The search covers 14 crystals of space group R3 that contain oxygen. Goal: a mean nearest-neighbour distance of 1.64 Å, within 0.01 Å. Each candidate is run separately with PET-MAD-S 1.6 in UPET 0.3.1. Known in advance, the mean atomic mass of each candidate is listed below:

| candidate | mean atomic mass (u) |
|---|---|
| YGaIn2O6 | 48.4 |
| Li2TaNbO6 | 38.4 |
| TaNbAg2O6 | 58.6 |
| MgCdSn2O6 | 47.0 |
| Ti2ZnGeO6 | 33.0 |
| Mg2TiSnO6 | 31.1 |
| MgCdPb2O6 | 64.7 |
| GaInO3 | 46.5 |
| Sc3AlO6 | 25.8 |
| NaTi2BiO6 | 42.4 |
| MgCdGe2O6 | 37.8 |
| Mg2VBO6 | 20.6 |
| Mg2TiSiO6 | 22.1 |
| Na2VBiO6 | 40.2 |

Among crystals of space group R3 that contain oxygen, those with a higher mean atomic mass mostly have a larger mean nearest-neighbour distance, according to earlier results. The choice follows that. To begin, MgCdGe2O6 was calculated. It gives 1.93 Å. Too high. A crystal with a lower mean atomic mass comes next: Mg2VBO6, at 20.6 u. It gives 1.64 Å. Mg2VBO6 meets the target with 1.64 Å, after two runs.